### Tuning the volume per atom of NiO (R-3m) by strain along [11-20] under uniaxial stress

This memo reports a search for the strain along [11-20] under uniaxial stress at which NiO (R-3m) has a volume per atom of 9.256 Å³, to within 0.010 Å³. All runs use rigid-ion Morse in LAMMPS 22 Jul 2025. Runs are available only at -1.5, 0, +1.5 and +3 %.

A first calculation at 0 % returns 9.193 Å³. At this stage the value is too low. Given that stretching a crystal usually gives it more volume, +1.5 % is the setting to try. It returns 9.262 Å³. Since this is within tolerance, the search ends after two runs. For reference, interpolation gives about +1.37 % as the setting for exactly 9.256 Å³.